The task was to set the biaxial strain in the (001) plane so that MgZnSi2N4 (P2_1) had a band gap of 3.70 eV, within 0.01 eV. Calculations with PBEsol+D3 in SIESTA answered it. The crystal structures had been relaxed with PBEsol before these calculations. The answer had to come from runs at -0.75, 0, +0.75 and +1.5 %. Those were the only settings allowed.

First we tried +0.75 %. That gave 3.73 eV. This was too high. With one run only, the direction was unknown. A run at 0 % gave 3.79 eV. The last step went the wrong way. We crossed to the other side, to +1.5 %. It gave 3.66 eV. Results for the neighbouring settings +0.75 % and +1.5 % bracketed the target of 3.70 eV. Neither was close enough. The best was +0.75 %, with 3.73 eV. A straight line between the two results hit the target at about +1.07 %. No setting was found.